## Screening chlorine-doped crystals for a target maximum gap near the Fermi level

Among 13 chlorine-doped crystals, we searched for one with a maximum gap near the Fermi level of 2.006 eV, within 0.090 eV, calculating one candidate at a time with the unnamed code at the PBE level.

For each candidate, the table below gives the distance to the site's neighbours obtained in earlier calculations.

| candidate | crystal structure | defect | mean distance to neighbours (Å) |
|---|---|---|---|
| NbBiO4 | Pnna | Cl-doped, cell of 48 atoms | 2.57 |
| PbTiO3 | Cmm2 | Cl-doped, −2.4% biaxial strain in the (110) plane, cell of 40 atoms | 2.37 |
| Mg3AlGaO6 | R3m | Cl-doped, cell of 44 atoms | 2.21 |
| Sr2VGaO6 | Fm-3m | Cl-doped, cell of 40 atoms | 2.64 |
| Zn2SeS | P-4m2 | Cl-doped, cell of 32 atoms | 2.65 |
| Zn3CdSeS3 | Cm | Cl-doped, +1.6% biaxial strain in the (001) plane, cell of 32 atoms | 2.73 |
| Zn3SeS2 | P3m1 | Cl-doped, cell of 48 atoms | 2.58 |
| LuGaIn2O6 | R3 | Cl-doped, cell of 40 atoms | 2.54 |
| ZnSiO3 | C2/m | Cl-doped, cell of 30 atoms | 2.36 |
| BiSbTe2Se | P-1 | Cl-doped, cell of 30 atoms | 2.98 |
| RbCa2AsSe | I-4m2 | Cl-doped, cell of 25 atoms | 2.74 |
| LaHf2AgO6 | Pmn2_1 | Cl-doped, cell of 40 atoms | 2.56 |
| KNbO3 | P4mm | Cl-doped, cell of 40 atoms | 2.61 |

Among chlorine-doped crystals, a larger distance to the site's neighbours has mostly gone with a smaller maximum gap near the Fermi level in earlier results, and the choice of candidates is guided by this.

We began with Cl-doped Zn2SeS, whose maximum gap near the Fermi level comes out as 1.385 eV.

As the result is too low, Cl-doped LuGaIn2O6 was taken next because of its smaller distance to the site's neighbours, 2.54 Å, and it gives 1.726 eV.

A linear estimate from the last two results places the target near a distance to the site's neighbours of 2.45 Å. The closest remaining candidate is Cl-doped PbTiO3, with 2.37 Å. It gives 1.962 eV.

This matches the target of 2.006 eV within the tolerance, so this crystal is the one in question.